Task: find the strain along [001] under uniaxial stress that brings the volume per atom of ScAgBr4 (P2/m) to 28.08 Å³. The result may deviate by 0.02 Å³. We compute with PET-MAD-S 1.6+D3(BJ) in UPET 0.3.1. Only the following settings can be computed: -2.4, -1.6, -0.8 and 0 %.

We start at 0 %. The result is 28.34 Å³. The value so far is too high. We know that stretching a crystal usually gives it more volume. The next setting is therefore -1.6 %. It gives 28.07 Å³. This matches the target of 28.08 Å³ within the tolerance. The search ends after two runs. Interpolated between runs, the exact target of 28.08 Å³ lies near -1.541 %.